The task is to find, among 11 crystals that contain iron, a crystal with a transverse speed of sound of 2.85 km/s, within 0.08 km/s. The transverse speed of sound is computed for one candidate after another, using PET-OMat-S in UPET 0.3.1. We already know the volume per atom for every candidate from earlier calculations. They are collected in the following table.

| candidate | structure | volume per atom (Å³) |
|---|---|---|
| FeCo2S4 | C2/m | 13.669 |
| Zr2FeRuSe2 | R3m | 17.822 |
| Ga2FeO4 | spinel | 11.077 |
| FeSe | NiAs type | 16.816 |
| YTiFe4 | F-43m | 14.428 |
| AlFe2Si | Heusler | 10.998 |
| Fe7NiB4 | Cmm2 | 9.009 |
| Fe2CoNi2 | R3m | 11.141 |
| TaFeS2O2 | P2/m | 15.299 |
| Fe6PdPt | P4/mmm | 12.981 |
| Fe2CoPt2 | I4mm | 13.265 |

Earlier results give us a guide for crystals that contain iron. In them, the volume per atom and the transverse speed of sound mostly move in opposite directions. So a larger volume per atom points to a lower transverse speed of sound. Step 1: calculate FeCo2S4. The result is 3.29 km/s. Too high. Next comes TaFeS2O2, with a larger volume per atom of 15.299 Å³. It yields 2.83 km/s. That completes the search. The answer is TaFeS2O2, at 2.83 km/s, after two runs.